Biaxial strain in the (001) plane needed for a given strain normal to the plane in Zn4CdSe5 (I-4m2)

This search looks for the biaxial strain in the (001) plane at which the strain normal to the plane of Zn4CdSe5 (I-4m2) comes to 1.31 %, to within 0.20 %. Stillinger-Weber calculations, run in LAMMPS. Only -2.4, -1.2, +1.2 and +2.4 % are open for calculation.

Starting at +2.4 %: -2.36 %.

As a crystal that is stretched in a plane usually gets thinner across it, a value that is too low calls for a step toward -1.2 %. That run gives 1.20 %. This is within tolerance of the target, so the search ends.